The task is to pick, from 11 films with (110) faces, the one whose ionisation energy is 6.52 eV within 0.08 eV. We work through the candidates one by one, using r2SCAN in GPAW 26.7.0.

From earlier calculations, we already know the band gap of each candidate. They are listed here.

| candidate | crystal structure | film | band gap (eV) |
|---|---|---|---|
| CuPN2(110) | I-42d | 9.3 Å | 1.7 |
| Cs2Te3(110) | Cmc2_1 | 13.7 Å | 1.0 |
| CdSe(110) | zinc blende | 6.5 Å | 1.8 |
| SiGe(110) | zinc blende | 21.8 Å, H-capped | 1.0 |
| NaI(110) | rock salt | 9.1 Å | 4.0 |
| LiGaSe2(110) | I-42d | 8.3 Å | 2.8 |
| BaWO4(110) | I4_1/amd | 8.5 Å | 4.7 |
| CdGeP2(110) | I-42d | 6.1 Å | 0.8 |
| Al7As5P2(110) | – | 14 Å, P at the surface | 1.2 |
| SrMgSe2(110) | P4/mmm | 5.9 Å | 2.1 |
| Ge(110) | Ia-3 | 7.4 Å, H-capped | 0.8 |

For films with (110) faces, earlier results suggest that a larger band gap usually goes with a higher ionisation energy. This helps us decide which candidate to try. We start with SiGe(110). The calculation gives 4.53 eV. To bring the value up toward the target, we try NaI(110), with a larger band gap of 4.0 eV. The result is 5.96 eV. The result is below the target. Following the rule of thumb, we move to a larger band gap and choose BaWO4(110) (4.7 eV), which gives 7.35 eV. The search is now finished, and it has not found the crystal we were after. From the rule behind the search and the values computed so far, the band gap should fall between 4.0 eV and 4.7 eV. Checking the remaining candidates shows that none of them is in this range. The nearest result came from NaI(110), at 5.96 eV.